This section records a search for the strain along [001] under uniaxial stress that brings the mean nearest-neighbour distance of ReO3 (ReO3 type) to 1.842 Å, with a tolerance of 0.001 Å. All runs use LDA in GPAW 26.7.0. Calculations are available only at the following settings: -1, 0, +1 and +2 %.

A first calculation at 0 % gives 1.851 Å. The next run uses −1 % and gives 1.842 Å. This choice follows from the value so far being too high, since stretching a crystal usually moves its atoms apart. That is close enough to 1.842 Å, and no further runs are made. In total two runs were needed.